Finding the biaxial strain in the (0001) plane that gives Ru4Si3Ge (R3) a wanted density

At which biaxial strain in the (0001) plane does Ru4Si3Ge (R3) have a density of 9.05 g/cm³, within 0.03 g/cm³? To find out, we run r2SCAN calculations in VASP at several settings. Calculations are available only at -4.5, -3, -1.5 and 0 %, so the answer has to be chosen from among these settings.

Starting at 0 %, the result is 8.71 g/cm³. The result up to now is too low. It is known that stretching a crystal usually lowers its density, so the setting should be changed in that sense, and we therefore try −3 %, obtaining 9.07 g/cm³. This is within the tolerance, so the search ends here after two runs.